Selection from crystals of space group Pm that contain oxygen by band gap

Which of 15 crystals of space group Pm that contain oxygen has a band gap of 4.0 eV, within 0.2 eV? The band gap is calculated for one candidate at a time with r2SCAN in GPAW.

Previously calculated formation energy for each candidate:

```
candidate,formation energy (eV/atom)
Al3InO6,-2.64
Hf2SiSnO8,-2.94
LaLuY2O6,-3.76
Zr2TiPb3O9,-2.65
Zr3TiS2O6,-3.04
BaCaZrHfO6,-3.55
Mg2ZnCdS2O2,-1.64
Zr3TiSe2O6,-2.95
NbV3O10,-2.48
HfW2SnO10,-2.36
Mg2Zn3Cd3O8,-1.72
Zr3TiTe2O6,-2.77
ZrHfTiGeO8,-2.99
Mg2ZnCd5O8,-1.61
MgCdCu2O4,-1.20
```

In earlier results for crystals of space group Pm that contain oxygen, the band gap is mostly smaller when the formation energy is higher. This is used to choose the next candidate. The search starts with Mg2ZnCd5O8, which gives 0.6 eV. The result falls short of the target. Next is a crystal with a lower formation energy, BaCaZrHfO6 (-3.55 eV/atom), which gives 4.1 eV. This is the crystal sought, and the search ends.